Among 9 sheets that contain boron, we look for one with an ionisation energy of 5.9 eV ± 0.1 eV. Candidates are calculated one by one with rev-vdW-DF2 in VASP. From earlier calculations, the candidates have the following mean nearest-neighbour distances:

\begin{tabular}{lrr}
\hline
candidate & form & mean nearest-neighbour distance (Å) \\
\hline
B3P2N & single layer & 1.60 \\
B2SeC & 3 layers & 1.74 \\
InB2N3 & single layer & 1.57 \\
B2AsN & single layer & 1.60 \\
B2O3 & single layer & 1.37 \\
BSb & single layer & 2.16 \\
BN & 4 layers & 1.45 \\
BP & turned 180°, B over B & 1.85 \\
BAs & single layer & 1.96 \\
\hline
\end{tabular}

Since earlier results for sheets that contain boron mostly pair a larger mean nearest-neighbour distance with a lower ionisation energy, the search is guided by the mean nearest-neighbour distance.

For InB2N3, the first candidate, the ionisation energy is 5.4 eV.

Too low, so next a crystal with a smaller mean nearest-neighbour distance: BN, at 1.45 Å. It gives 5.9 eV.

That is the crystal we were looking for, found after two runs.